Among 8 crystals of space group Fd-3m, we look for a maximum zone-centre phonon frequency without LO shift of 363.8 cm⁻¹. A deviation of up to 20.0 cm⁻¹ is accepted. Candidates are calculated one by one with PBEsol, using GPAW 26.7.0.

Earlier calculations give the bulk modulus of each candidate:

\begin{tabular}{lr}
\hline
candidate & bulk modulus (GPa) \\
\hline
LiGa & 47.7 \\
Al2Si2O7 & 268.2 \\
LiAl & 49.8 \\
LiIn & 40.0 \\
LiZn & 48.3 \\
Lu2Zr2O7 & 179.6 \\
Lu2Si2O7 & 245.1 \\
LiCd & 42.5 \\
\hline
\end{tabular}

For crystals of space group Fd-3m, a higher bulk modulus mostly means a higher maximum zone-centre phonon frequency without LO shift. We use this to choose the next candidate.

First candidate: Lu2Si2O7. Result: 791.5 cm⁻¹. The result is above the target. Next: a crystal with a lower bulk modulus, namely LiAl (49.8 GPa). Result: 369.6 cm⁻¹. That matches the target. The search stops here.